## Choice of pressure for a target lattice parameter a of LaFeAsO (P4/nmm)

For LaFeAsO (P4/nmm), the pressure giving a lattice parameter a of 3.951 Å (within 0.002 Å) is determined by r2SCAN calculations in VASP 6.6.1. The available settings are limited to 0, 1.5, 3 and 6 GPa.

Starting at 0 GPa, the result is 3.993 Å. As the value is too high and pressure usually shortens the lattice parameters, the next run uses 1.5 GPa. The result is 3.980 Å. A linear estimate from the last two runs gives about 4.8 GPa. The closest setting available is 6 GPa, which yields 3.951 Å. With the target of 3.951 Å met within tolerance, no further run is needed. The search took three runs.